We determine the thickness of a film with (100) faces at which Li2InSbSe4 (I-4m2) has a mean nearest-neighbour distance of 2.6580 Å. The tolerance is 0.0010 Å. Calculations use r2SCAN as implemented in the unnamed code. Calculations are available only at 5.6, 8.4, 11.1 and 13.9 Å.

The initial setting is 11.1 Å. It yields 2.6603 Å.

The first value is too high. To learn which way to move, we run at 8.4 Å. This gives 2.6578 Å. With this result inside the tolerance, the search stops.